Finding the share of N replaced by S that gives Ta3NbN4 (Cmm2) the lattice parameter c we want

This example shows how to search for the share of N replaced by S that brings the lattice parameter c of Ta3NbN4 (Cmm2) to 5.2023 Å, within 0.0100 Å. Each run is a PBE calculation in the unnamed plane-wave code. You cannot pick any setting you like, though. A run can be carried out at 0, 6.25, 12.5 and 25 % only.

The first run, at 6.25 %, gives 5.1639 Å. Since the result is too low and one point tells us nothing about the direction, we add a run at 0 %. This gives 5.1184 Å. Using a linear estimate based on the last two runs, the target should lie at about 11.5 %. We try 12.5 %, the nearest available setting, which gives 5.2021 Å. This lies within the tolerance, so the search is finished after three runs.